At which biaxial strain in the (0001) plane does the density of Ta3W2C5 (R-3m) come to 15.15 g/cm³, within 0.03 g/cm³? Calculations with PET-MAD-S 1.6 in UPET answer this. Runs can only be set up at the following settings: -1.5, 0, +1.5 and +3 %.

The search begins at 0 %, which gives 14.93 g/cm³.
So far the result is too low, and it is known that stretching a crystal usually lowers its density. The search therefore continues with -1.5 % and obtains 15.15 g/cm³.
Since this is within the tolerance, no further runs are needed. In total the search took two runs.